We searched for the biaxial strain in the (001) plane that gave TaRu (P4/mmm) a mean nearest-neighbour distance of 2.7165 Å, within 0.0006 Å. The calculations used LDA in Quantum ESPRESSO. Runs were possible only at -2, -1, 0, +1 and +2 %.

The search began at 0 %, which gave 2.7088 Å.

So far the result was too low. It is known that stretching a crystal usually moves its atoms apart. That pointed to +2 % as the next setting. The run gave 2.7164 Å. The target was 2.7165 Å, and this result fell within the tolerance. The search ended.